Finding a target band gap among crystals of two elements

Which of these 12 crystals of two elements has a band gap of 3.973 eV, to within 0.100 eV? We find out by calculating candidates one after another with rMGGAC in VASP 6.6.1. Structural relaxation was done separately and earlier, with r2SCAN+D3(BJ). For reference, the known values of mean atomic mass are:

```
candidate,structure,mean atomic mass (u)
BeS,zinc blende,20.54
As2Te3,Pnma,106.53
GaTe,C2/m,98.66
As2S3,Pnma,49.20
Ga2Se5,C2/m,76.33
MgTe,R-3m,75.95
MoO2,R3m,42.65
GaTe,NiAs type,98.66
WO2,R3m,71.95
As2Se3,Pnma,77.35
BeS,P-3m1,20.54
Ga2S5,C2/m,42.82
```

Within crystals of two elements, the band gap is mostly smaller when the mean atomic mass is higher, based on earlier results. We lean on that here. First up is MoO2, with a band gap of 0.675 eV. The result is below target, so a lower mean atomic mass is called for. BeS (zinc blende) has 20.54 u and comes out at 3.971 eV. This crystal fits the requirement, which wraps up the search after two runs.